At what thickness of a film with (001) faces does the density of states near the Fermi level of IrW (Pmma) reach 0.800 states/eV per atom, within 0.010 states/eV per atom? Calculations with PBE in GPAW 26.7.0 answer this question. Calculations can be run only at the settings 4.9, 9.7, 14.6 and 19.4 Å.

Starting at 19.4 Å, we obtain 0.763 states/eV per atom. The opening run sat at one end of the range of settings. Its value is too low. This leaves only the settings on one side. The search continues with 14.6 Å, which yields 0.804 states/eV per atom. The tolerance is satisfied. The search therefore ends.